Tuning the lattice parameter c of BiSb3Te5Se (Cm) by share of Sb replaced by As

We look for the share of Sb replaced by As that brings the lattice parameter c of BiSb3Te5Se (Cm) to 7.0527 Å, to within 0.0100 Å, with PET-MAD-S 1.6+D3(BJ) calculations run in UPET. No setting other than 0, 33.3, 66.7 and 100 % can be run.

A first calculation at 66.7 % yields 7.1838 Å. The value is too high, and with only one run the direction is open, so a second run is made at 33.3 %. Result: 7.2746 Å.

The result moved in the wrong direction. Going to the other side, at 100 %, gives 7.0588 Å. That meets the target 7.0527 Å within the tolerance. Search complete after three runs.

The table lists all runs described above in the order in which they were made.

```
share replaced (%),c (Å)
66.7,7.1838
33.3,7.2746
100,7.0588
```